The goal is a volume per atom of 32.4 Å³, within 0.8 Å³. The candidates are 10 crystals that contain lead. We compute them one by one using r2SCAN+rVV10 in the unnamed plane-wave code. One thing is known in advance: the mean atomic mass. This table gives it for each candidate.

| candidate | structure | mean atomic mass (u) |
|---|---|---|
| Hf3PbO8 | Immm | 73 |
| CdPbSe2 | P4mm | 119 |
| Ge3Pb | P-4m2 | 106 |
| Ba2ZrPbO6 | Fm-3m | 67 |
| CaPb3I8 | P-3m1 | 140 |
| Zr2TiPb3O9 | Amm2 | 66 |
| TaAlPb2O6 | Fm-3m | 72 |
| ZnPbSe2 | P3m1 | 108 |
| SrMgNb2Pb2O9 | P-3m1 | 57 |
| HfPbO3 | cubic perovskite | 87 |

Earlier results give us a hint for crystals that contain lead. Those with a higher mean atomic mass mostly have a larger volume per atom as well. We let this guide the choice. The search begins with Zr2TiPb3O9. Its volume per atom is 13.8 Å³. Below target. We go to CdPbSe2, with its higher mean atomic mass of 119 u, and get 27.7 Å³. The last two results define a straight line. That line reaches the target near a mean atomic mass of 137 u. So we take CaPb3I8, at 140 u, and get 41.9 Å³. Start with the rule that guided the search. Combined with our results, it says the mean atomic mass should lie between 119 u and 140 u. Then compare that with the candidates still untried. There is no overlap. The nearest we came was 27.7 Å³, for CdPbSe2. So we stop here without finding the crystal we wanted.